The question here is simple: which pressure gives In3Cu5O4 (Pm) a density of 6.727 g/cm³, to within 0.050 g/cm³? We answer it step by step with PBE calculations in VASP. Runs are possible at 0, 1.5, 3 and 4.5 GPa, and at no other settings in between or beyond these.

Starting at 0 GPa, we obtain 5.731 g/cm³.

So far the value is too low. Since pressure raises the density, the next setting to try is 3 GPa, which gives 6.498 g/cm³.

If we draw a straight line through the last two results, it meets the target at roughly 3.9 GPa. We therefore run at 4.5 GPa, the closest available setting, and get 6.705 g/cm³.

This is near enough to 6.727 g/cm³, so we stop after three runs.